## Selecting crystals that contain silicon by their Young's modulus: a worked example

Among 15 crystals that contain silicon, we look for a Young's modulus of 344.6 GPa with a tolerance of 10.0 GPa. The Young's modulus of each candidate is calculated with PBEsol in VASP, one at a time. Earlier calculations give the volume per atom of each candidate, as listed below.

| candidate | volume per atom (Å³) |
|---|---|
| BeAl2SiN4 (I-42m) | 9.4 |
| TaNbSi (P3m1) | 17.2 |
| SiO2 (rutile) | 7.9 |
| TiNiSi (Pnma) | 12.8 |
| Ni2SiGe (Pmm2) | 12.1 |
| SiSn2O4 (spinel) | 13.7 |
| Mg2TiSiO6 (Cm) | 10.8 |
| LiGaSi (half-Heusler) | 16.6 |
| FeSi (NiAs type) | 10.9 |
| GaAuSiSe4 (I-4) | 24.2 |
| Si3SnC2 (P321) | 14.5 |
| CaSi2 (P4_332) | 21.0 |
| PdPt2IrSi4 (Pm) | 14.6 |
| RuWSi (half-Heusler) | 16.0 |
| SiGeO4 (I4_1md) | 8.6 |

To decide which candidate to try, we use what is known about crystals that contain silicon. Earlier results show that those with a larger volume per atom mostly have a lower Young's modulus.

The first calculation is for Mg2TiSiO6 and gives 158.5 GPa.

Too low. Following the rule of thumb, we pick SiO2, with a smaller volume per atom of 7.9 Å³. The result is 511.8 GPa.

Linear estimate from the last two results: volume per atom about 9.3 Å³. The nearest remaining candidate, BeAl2SiN4 at 9.4 Å³, gives 337.8 GPa.

This matches the target of 344.6 GPa within the tolerance, so this crystal is the one we are looking for.